This section looks among 9 crystals that contain iron for one whose bulk modulus lies within 4 GPa of 197 GPa. Each candidate was calculated in turn with PBEsol in Quantum ESPRESSO.

I list below the formation energy of the candidates, as known from earlier calculations.

```
candidate   structure  formation energy (eV/atom)
FeSe2            Pnnm                       -0.46
FeRh        CsCl type                        0.00
MnFe3            Pmm2                       -0.04
AlFe        CsCl type                       -0.33
VInFe2        Heusler                        0.05
FeNi3      Cu3Au type                       -0.09
FeSeS            P2/m                       -0.55
TiFeCo2       Heusler                       -0.21
Fe3N            P-6m2                       -0.10
```

Earlier results show a tendency among crystals that contain iron: a higher formation energy mostly goes with a higher bulk modulus. This served as a guide for the choice.

I began with Fe3N, which gave 245 GPa. The value was too high. AlFe has a lower formation energy (-0.33 eV/atom) and gave 191 GPa. With the result too low, a higher formation energy was called for, and TiFeCo2 (-0.21 eV/atom) came next, giving 197 GPa. Its value matches the target of 197 GPa within the tolerance, so this is the crystal I was looking for.